# Which share of N replaced by P sets the lattice parameter a of AlGa2N3 (I-4m2) to a given value

Question: at what share of N replaced by P does the lattice parameter a of AlGa2N3 (I-4m2) reach 3.498 Å, within 0.030 Å? I answered this with PBEsol calculations in the unnamed plane-wave code. There are no runs outside 0, 16.7, 50, 83.3 and 100 %, so intermediate settings cannot be checked.

Starting at 100 % gives 3.854 Å. Too high at the extreme setting means the remaining settings are all on one side. The next run uses 50 % and returns 3.516 Å. That is close enough to 3.498 Å to be within the tolerance, so no further runs are needed.